Tuning the mean nearest-neighbour distance of La2InNi2 (P4/mbm) by shear strain between [100] and [001]

To pin down the shear strain between [100] and [001] at which La2InNi2 (P4/mbm) had a mean nearest-neighbour distance of 2.776 Å, within 0.001 Å, a series of PBEsol runs was made in the unnamed plane-wave code. Only a fixed set of settings was available for the simulations: 0, +1.12, +2.25 and +3.38 %.

The first run, at 0 %, gave 2.780 Å. Since the first run, at one end of the settings, had landed too high, the remaining candidates all lay on one side of it. The calculation at +1.12 % followed and returned 2.776 Å. With that, the target of 2.776 Å was met, and the search stopped.